One of 12 crystals of three elements is wanted with a minimum direct gap of 2.65 eV, within 0.10 eV. Candidates are calculated one at a time with r2SCAN+D4, using the unnamed plane-wave code. Each candidate's formation energy has been calculated before, and those values are collected below.

| candidate | formation energy (eV/atom) |
|---|---|
| BaNa2Si4 (Ima2) | -0.22 |
| LiBiO2 (P4mm) | -1.56 |
| GaIn3P4 (Pmm2) | -0.39 |
| GaAlP2 (P3m1) | -0.62 |
| Sr3SiO (Pnma) | -1.50 |
| Ga4SbAs3 (Cm) | -0.35 |
| LuGaO3 (R-3) | -2.94 |
| KAuS (Cmcm) | -0.88 |
| Cs2BaSi4 (Ima2) | -0.18 |
| LiBeN (P2_1/c) | -1.03 |
| Al2In3P5 (I-4m2) | -0.50 |
| Al5As2P3 (R3m) | -0.68 |

The choice is guided by a trend seen in earlier results for crystals of three elements: those with a higher formation energy mostly have a smaller minimum direct gap. The first candidate is Al2In3P5, and its minimum direct gap comes out at 1.66 eV. The result falls short, which calls for a crystal with a lower formation energy. The choice falls on KAuS, at -0.88 eV/atom, and the calculation gives 2.66 eV. That falls inside the tolerance, so this is the crystal the search set out to find.